Among 13 point defects in crystals that contain arsenic, a crystal with a maximum gap near the Fermi level of 0.655 eV, within 0.050 eV, is sought. Calculations with PBEsol in VASP 6.6.1 are carried out for one candidate after another.

For each candidate, the distance to the site's neighbours had already been calculated. These values are collected in the table below.

```
candidate    crystal structure                                            defect  mean distance to neighbours (Å)
B6As                      R-3m                         C-doped, cell of 28 atoms                            1.776
AlInAsP                   Pmm2                        Zn-doped, cell of 24 atoms                            2.392
Al2Ga4As3P3               P3m1                        Ge-doped, cell of 36 atoms                            2.433
Al3GaAs2P2                  Pm                                            25% Si                            2.419
Ga2InAs2P                 Imm2                                             10% S                            2.518
AlInAs2                    R3m                                          12.5% Cd                            2.592
Al2Ga2SbAs3                 C2                         P-doped, cell of 32 atoms                            2.383
NaZnAs                  P4/nmm  25% Te, +2.25% biaxial strain in the (001) plane                            2.805
Li2BiAsO6                   R3                        Si-doped, cell of 40 atoms                            1.800
Ga5InAs3P3                  Pm                        Sn-doped, cell of 24 atoms                            2.573
AlB2Sb2As                 P3m1                        Sn-doped, cell of 24 atoms                            2.305
AlGaAsP                   Fmm2                                            25% Ni                            2.244
BAs                zinc blende                        Ga-doped, cell of 32 atoms                            2.315
```

Earlier results for point defects in crystals that contain arsenic show that those with a larger distance to the site's neighbours mostly have a smaller maximum gap near the Fermi level. This was used to guide the choice of candidates. First, Sn-doped AlB2Sb2As is calculated, giving a maximum gap near the Fermi level of 0.251 eV. Since the value is too low, a candidate with a smaller distance to the site's neighbours is chosen. AlGaAsP with 25% Ni (2.244 Å) gives 0.634 eV. The target 0.655 eV is thereby met, so this crystal was taken as the one looked for.